Suppose we need the volume per atom of AgCl (rock salt) to be 22.50 Å³, within 0.03 Å³. We find the biaxial strain in the plane normal to [001] that achieves this by calculating with PBE in the unnamed plane-wave code at one setting after another. Runs were not possible at arbitrary settings. We could use -3, -2.5, -0.5, 0, +0.5, +2 and +2.5 % and no others.

We begin at 0 % and obtain 22.09 Å³.
The result so far is too low. Since stretching a crystal usually gives it more volume, the next setting should lie on the side that corrects this, so we ran +0.5 %, which gave 22.15 Å³.
Assuming the result changes linearly through the last two runs, the target lies at about +3.42 %. Using the nearest possible setting, +2.5 %, we obtain 22.48 Å³.
That is close enough to the target of 22.50 Å³, and no further runs were needed. In total the search took three runs.

To see the runs side by side, the table below gives each of them in the order it was carried out.

| strain (%) | volume per atom (Å³) |
|---|---|
| 0 | 22.09 |
| 0.5 | 22.15 |
| 2.5 | 22.48 |